Finding the biaxial strain in the (110) plane that gives TiRh (P4/mmm) the mean nearest-neighbour distance we want

To find the biaxial strain in the (110) plane at which the mean nearest-neighbour distance of TiRh (P4/mmm) comes to 2.624 Å (within 0.004 Å), I did a series of PBE calculations with ABINIT 10.8.3. The setup allows runs at -3, -2, -1 and 0 %, but not at any other setting.

Starting at 0 %, the calculation gave 2.704 Å. With the current value too high, and given that stretching a crystal usually moves its atoms apart, the sensible next step was -1 %. It produced 2.677 Å. From a linear estimate through the last two runs, the target should be at about -3.0 %. At -3 %, the nearest available setting, the result was 2.623 Å. This lands close enough to the target of 2.624 Å, and the search ended after three runs.